Among 11 crystals that contain silver, we look for one whose mean nearest-neighbour distance equals 2.8826 Å, within 0.0400 Å, calculating one candidate after another with PBEsol in VASP.

Below, each candidate appears with its known mean atomic mass.

```json
[
  {"candidate": "InAg2Au2", "structure": "P3m1", "mean atomic mass (u)": 144.9},
  {"candidate": "Li2AgP", "structure": "P6_3/mmc", "mean atomic mass (u)": 38.2},
  {"candidate": "AgI", "structure": "wurtzite", "mean atomic mass (u)": 117.4},
  {"candidate": "Zn2GaAgSe4", "structure": "I-42m", "mean atomic mass (u)": 78.0},
  {"candidate": "Cd2Ag2AsPO8", "structure": "Amm2", "mean atomic mass (u)": 48.2},
  {"candidate": "CoCu2Ag", "structure": "R-3m", "mean atomic mass (u)": 73.5},
  {"candidate": "In5Ag4Sn3", "structure": "Cm", "mean atomic mass (u)": 113.5},
  {"candidate": "ZnAgSbO4", "structure": "I-4", "mean atomic mass (u)": 51.3},
  {"candidate": "GdAgSeO", "structure": "I4_1md", "mean atomic mass (u)": 90.0},
  {"candidate": "TiTaCu2Ag", "structure": "I4mm", "mean atomic mass (u)": 92.8},
  {"candidate": "ScAgS2", "structure": "I-42d", "mean atomic mass (u)": 54.2}
]
```

For crystals that contain silver, earlier results indicate that the mean atomic mass and the mean nearest-neighbour distance mostly rise together. The search therefore picks candidates by their mean atomic mass. For the first candidate, Zn2GaAgSe4, the calculation yields a mean nearest-neighbour distance of 2.4472 Å. Since the value is too low, the next choice is In5Ag4Sn3, with a higher mean atomic mass of 113.5 u. The calculation returns 2.9031 Å. With this result, the crystal matches the target, and the search finishes.